I searched for the biaxial strain in the (0001) plane at which the strain normal to the plane of GaSe (R3m) is −0.724 %, give or take 0.100 %, using PBE+D3(BJ) in GPAW. Runs are possible at -2, -1, +1 and +2 % and at no setting in between.

Starting at −1 %, the calculation gave 0.645 %.

With the current value too high, and given that a crystal that is stretched in a plane usually gets thinner across it, the sensible next step was +2 %. It produced −1.369 %.

Going by a straight line through the last two points, about +1.0 % should hit the target. The nearest setting, +1 %, gave −0.671 %.

With that, the target of −0.724 % is met within the tolerance, and the search is done.